Our target is a formation energy of -1.032 eV/atom, within 0.090 eV/atom, among 13 crystals that contain magnesium. Candidates are calculated one at a time with PBE in VASP.

We start from the mean nearest-neighbour distance values of the candidates, which earlier calculations have already provided.

```
candidate    structure  mean nearest-neighbour distance (Å)
Mg4ZnO5         I4/mmm                                 2.12
MgS          rock salt                                 2.61
Mg4TeSe2S        I-42m                                 2.55
Mg3CO             Cmme                                 2.19
Mg3CdO4           C2/m                                 2.13
Mg2ZrHfO6         I4/m                                 2.11
MgCuO2              Cm                                 1.97
CaMg2Al2            Cm                                 2.84
MgZn2O3           Imm2                                 1.99
MgZnTe2O8           P2                                 1.94
MgZn7S8           P3m1                                 2.36
Ca2Mg4Bi3As         Cm                                 2.90
LaMg2NbO6         C2/m                                 2.02
```

Earlier results for crystals that contain magnesium show that those with a larger mean nearest-neighbour distance mostly have a higher formation energy, and we use this to guide the choice among them.

For Mg3CdO4, the first candidate, we obtain -2.239 eV/atom. Being below the target, this calls for a candidate with a larger mean nearest-neighbour distance. MgS, at 2.61 Å, gives -1.434 eV/atom. Following a straight line through the previous two results, the target lies at a mean nearest-neighbour distance of about 2.85 Å. We therefore take CaMg2Al2, whose mean nearest-neighbour distance of 2.84 Å is closest among the rest, and obtain -0.076 eV/atom. In short, the search comes up empty. Judging by the results so far and the rule we followed, the wanted crystal should have a mean nearest-neighbour distance between 2.61 Å and 2.84 Å, but the candidates not yet computed all lie outside this range. The closest value we obtained was -1.434 eV/atom, for MgS.